# A search of crystals that contain germanium for a given density

Which of 14 crystals that contain germanium reaches a density of 2.7 g/cm³, within 0.3 g/cm³? Candidates are calculated one after another with SevenNet-0 in SevenNet 0.13.0.

Each candidate's mean atomic mass is known in advance:

| candidate | structure | mean atomic mass (u) |
|---|---|---|
| V2W2Si5Ge3 | Pm | 69 |
| Mg2GeSnO6 | C2/m | 34 |
| SiGeSn2 | P3m1 | 85 |
| PdRuGe2 | P2_1 | 88 |
| Zr2HfGeO8 | Pmm2 | 47 |
| ZrGeO4 | Cmmm | 38 |
| Pd3GePb2 | R-3m | 134 |
| Nb3CoPd2Ge3 | Amm2 | 85 |
| PdGe | Pnma | 90 |
| Ge3Se5O | P1 | 70 |
| Ba2Si3Ge | P-1 | 72 |
| HfMnGe | P-62m | 102 |
| Ca3GeAs | Pm-3m | 54 |
| Si7Ge | I-42m | 34 |

Earlier results for crystals that contain germanium show that those with a higher mean atomic mass mostly have a higher density. This guides the choice of the next candidate.

1. The first candidate is Ge3Se5O, with a density of 4.3 g/cm³.
2. To bring the value down, Ca3GeAs (mean atomic mass 54 u, so lower) is tried: 2.6 g/cm³.

With this result inside the tolerance, this crystal is the answer. The search ends.